Which of 12 gallium-doped crystals has a maximum gap near the Fermi level of 0.941 eV, within 0.100 eV, was determined by calculating the maximum gap near the Fermi level of the candidates one by one with PBEsol in Quantum ESPRESSO 7.5. For each candidate, the distance to the site's neighbours obtained in earlier calculations is summarized in the table below.

| candidate | crystal structure | defect | mean distance to neighbours (Å) |
|---|---|---|---|
| Si3GeO8 | Cmmm | Ga-doped, cell of 24 atoms | 1.93 |
| ScAlN2 | P-3m1 | Ga-doped, cell of 48 atoms | 2.12 |
| AlF3 | R-3c | Ga-doped, cell of 32 atoms | 1.88 |
| AlInAs2 | P-4m2 | Ga-doped, cell of 32 atoms | 2.47 |
| ZnSiN2 | R-3m | Ga-doped, cell of 28 atoms | 2.19 |
| Sc2AlInN4 | Pmm2 | Ga-doped, cell of 32 atoms | 2.22 |
| TiSnS4 | I-4 | Ga-doped, cell of 30 atoms | 2.28 |
| Zr2HfSiO8 | I-4 | Ga-doped, cell of 48 atoms | 1.85 |
| SnC | P6_3mc | Ga-doped, cell of 32 atoms | 2.08 |
| ScZnInO4 | R3m | Ga-doped, cell of 28 atoms | 1.91 |
| ZnCdSiGeO6 | R3 | Ga-doped, cell of 40 atoms | 1.98 |
| ZnSiO3 | R32 | Ga-doped, cell of 40 atoms | 1.99 |

Earlier results for gallium-doped crystals show that those with a larger distance to the site's neighbours mostly have a smaller maximum gap near the Fermi level. This trend was used to guide the choice of candidates. Initially, Ga-doped AlInAs2 was calculated, and its maximum gap near the Fermi level was found to be 0.667 eV. Since the value fell short of the target, Ga-doped TiSnS4, with a smaller distance to the site's neighbours of 2.28 Å, was calculated next, yielding 0.980 eV. This crystal matches the target of 0.941 eV within the tolerance and was accordingly taken as the result of the search.